The search covers 14 crystals that contain tin and seeks a density of 3.734 g/cm³, within 0.300 g/cm³. The density of each candidate is calculated separately with PBE in SIESTA.

For all candidates, the mean atomic mass is already available, as listed below.

```
candidate   structure  mean atomic mass (u)
Al3Sn           Pm-3n                    50
NiCu2Sn         F-43m                    76
Cd4CuAuSn4         C2                   118
Au2PdSn3         R-3c                   143
CsInSn2O6      P4/mmm                    58
Si3Ge2SnC2         Cm                    47
AlMo6Sn          Pm-3                    90
Si3Sn2             Cm                    64
Na2MoSnO6         R-3                    36
Si6GeSn3          R3m                    60
Nb3GeSnC3          Pm                    63
IrSn2        fluorite                   143
Sr2NbSnO6      P4/mmm                    48
Zn4SnO5           R3m                    46
```

The choice of candidates is guided by earlier results for crystals that contain tin, in which a higher mean atomic mass mostly coincides with a higher density. First, Si3Sn2 is calculated, giving a density of 4.045 g/cm³. To bring the value down, the next candidate is Si6GeSn3, with a lower mean atomic mass of 60 u. Its result is 3.892 g/cm³. This is the crystal that was looked for, and the search ends.